Which share of In replaced by Al gives GaIn4P5 (R3m) a lattice parameter a of 6.83 Å, to a tolerance of 0.01 Å? Runs with GFN1-xTB in tblite 0.8.0 settle the question. The available runs are limited to the settings 0, 50, 87.5 and 100 %.

The first calculation, at 87.5 %, yields 6.86 Å. The result lies above the target. To learn which way to go, a second calculation is made at 100 %, giving 6.83 Å. That result lies within the tolerance, and the search is complete.